Search over thickness of a hydrogen-capped film with (10-11) faces for a chosen ionisation energy of C (R-3)

Goal: find the thickness of a hydrogen-capped film with (10-11) faces that brings the ionisation energy of C (R-3) to 5.4 eV, give or take 0.1 eV. Method: HSE06@PBE, code: GPAW. Keep in mind that the geometries were taken from an r2SCAN relaxation done beforehand. Runs are possible only at 3.9, 7.1, 10.2 and 13.4 Å.

Our first setting is 13.4 Å. It gives 4.5 eV. The first run sat at one end of the available range and came out too low, so only settings on one side remain. The next run uses 10.2 Å and gives 4.6 eV.

The value moved toward the target but did not reach it, so we push on to 7.1 Å. The result is 4.8 eV. Right direction, too small a step. So we continue to 3.9 Å and get 5.4 eV. The result lies within the tolerance, and we stop the search at this point.

The runs described above are listed below in the order in which they were made.

```
thickness (Å)  ionisation energy (eV)
13.4                              4.5
10.2                              4.6
7.1                               4.8
3.9                               5.4
```